Finding the biaxial strain in the (001) plane at which Mo5SiB2 (I4/mcm) reaches a target density

The exercise asked at which biaxial strain in the (001) plane the density of Mo5SiB2 (I4/mcm) reached 8.65 g/cm³, within 0.02 g/cm³. Calculations with MACE-MPA-0 in MACE were used to answer it. Only -2.4, -1.2, 0, +1.2 and +2.4 % were open to calculation, so the answer had to be chosen from among these values.

At 0 %, the first calculation gave 8.73 g/cm³.

The result so far was too high. Since stretching a crystal usually lowers its density, the next run used +1.2 %, which gave 8.64 g/cm³. The result was close enough to 8.65 g/cm³, within the tolerance, and the search stopped here.